# Finding the pressure that gives ZrN (rock salt) its target Fermi velocity

At which pressure does the Fermi velocity of ZrN (rock salt) hit 10.55 ×10⁵ m/s, within 0.02 ×10⁵ m/s? We find out by running PBEsol calculations in the unnamed code. Keep in mind that the calculations can only be done at 0, 2.5, 5, 7.5 and 10 GPa.

The first run, at 0 GPa, gives 10.38 ×10⁵ m/s. Run one was already at the end of the range, and the value was too low. That leaves one direction to go, so the next run used 5 GPa. Result: 10.54 ×10⁵ m/s. Close enough to the target of 10.55 ×10⁵ m/s, so we are done after two runs.